### Target Drude plasma energy of NbSiAs (P4/nmm) and the corresponding pressure

The aim is to establish, by PBEsol calculations in VASP, the pressure at which the Drude plasma energy of NbSiAs (P4/nmm) equals 2.29 eV to within 0.01 eV. The settings that can be calculated are 0, 2, 4 and 6 GPa. Values in between cannot be run.

At 0 GPa the result is 2.09 eV.

Because the first setting was at the edge of the range and its value was too low, the remaining settings all lie in one direction. 4 GPa follows and returns 2.22 eV.

A straight line through the last two runs suggests 6.2 GPa. The nearest setting that can be used is 6 GPa, giving 2.29 eV.

The value falls within tolerance, which concludes the search after three runs.